We look for the biaxial strain in the (10-10) plane that gives ZnO (wurtzite) a density of 5.63 g/cm³, to within 0.01 g/cm³. Each run is a Tersoff calculation in LAMMPS. Each run must use one of the listed settings. These are -0.8, 0, +0.8 and +1.6 %.

At 0 %, the first run gives 5.73 g/cm³. Here the result is too high. It is known that stretching a crystal usually lowers its density. Following this, we try +0.8 %. It yields 5.68 g/cm³. Next comes a linear estimate. The last two runs point to about +1.60 %. At +1.6 %, the closest setting, the result is 5.63 g/cm³. This is within the tolerance. The search ends.